## Search among films with (110) faces for a target ionisation energy

Among 15 films with (110) faces, an ionisation energy of 5.594 eV, within 0.100 eV, is sought. Each candidate is calculated in turn with HSE06@PBE in GPAW. The structures used here were relaxed with PBE in advance.

The band gap of each candidate, known from earlier calculations, is listed below.

```
candidate,crystal structure,film,band gap (eV)
AgGaS2(110),I-42d,8.2 Å,2.66
AlSb(110),zinc blende,15.4 Å,1.18
HfSnS4(110),Imma,5.2 Å,2.12
Li2BrCl(110),P4/mmm,10.7 Å,6.48
Lu2Si2O7(110),C2/m,15.9 Å,5.90
AlAs(110),zinc blende,12.2 Å,1.71
AgIO4(110),I-42m,14.7 Å,1.97
K2SiF6(110),Fm-3m,11.7 Å,8.85
GaN(110),zinc blende,6.4 Å,2.62
CdS(110),–,"15 Å, S at the surface",2.25
ZrSiO4(110),F-43m,11.7 Å,2.89
SnPbTe2(110),P4/mmm,13.0 Å,1.07
ZnTe(110),zinc blende,8.7 Å,2.50
Si(110),diamond,"3.9 Å, H-capped",2.87
Li2O(110),antifluorite,4.9 Å,4.42
```

Within films with (110) faces, earlier results show band gap and ionisation energy mostly rising together, a larger band gap with a higher ionisation energy. This guides the search.

Starting with SnPbTe2(110) gives an ionisation energy of 4.407 eV.

The value lies below the target, so Si(110) is chosen for its larger band gap, 2.87 eV. It yields 5.548 eV.

This is within the tolerance, and the search stops at this crystal after two runs.